This page records a search for the strain along [1-100] under uniaxial stress that brings the minimum direct gap of MgZn3Se2S2 (P3m1) to 1.370 eV (tolerance 0.005 eV), using PBEsol as implemented in VASP. The available settings are limited to 0, +1, +2 and +3 %.

Starting at +2 %, the calculation returns 1.408 eV.

The result lies too high, and one run alone does not indicate the direction of change. A second calculation at +3 % yields 1.369 eV.

This value meets the target within the tolerance, and the search is therefore complete.